Among 11 crystals of space group P-4m2, we look for a volume per atom of 29.13 Å³ within 0.60 Å³, running vdW-DF-cx calculations in SIESTA 5.4.2 for one candidate at a time. The table below lists the mean atomic mass of each candidate, which is already known.

| candidate | mean atomic mass (u) |
|---|---|
| HfSiC2 | 57.6 |
| AlIn2BSb4 | 94.3 |
| Ga2SbAs | 84.0 |
| VGe2Sn | 78.7 |
| Cu2AsF | 55.3 |
| Zn2SeS | 60.4 |
| Al2AsP | 40.0 |
| Zr3HfO8 | 48.3 |
| In2SbN | 91.4 |
| Cu2NF | 40.0 |
| ZrHfO4 | 55.6 |

The search relies on earlier results for crystals of space group P-4m2, in which a higher mean atomic mass mostly comes with a larger volume per atom.

For Cu2NF, the first candidate, we get 11.59 Å³. To bring the value up, we take AlIn2BSb4, a crystal with a higher mean atomic mass of 94.3 u. The result is 29.41 Å³. This crystal is the one the search looks for, so it ends here.